The aim is to find the biaxial strain in the (100) plane at which MnCo4Ni3 (P-4m2) has a density of 8.56 g/cm³ to within 0.02 g/cm³, using MEAM in LAMMPS 22 Jul 2025. Only -3, -1.5, 0, +1.5 and +3 % can be used as settings for the runs.

The first run, at 0 %, gives 8.68 g/cm³. The current value is too high. As stretching a crystal usually lowers its density, +1.5 % is the sensible next step, and it gives 8.57 g/cm³. This is close enough to 8.56 g/cm³, and the search ends after two runs.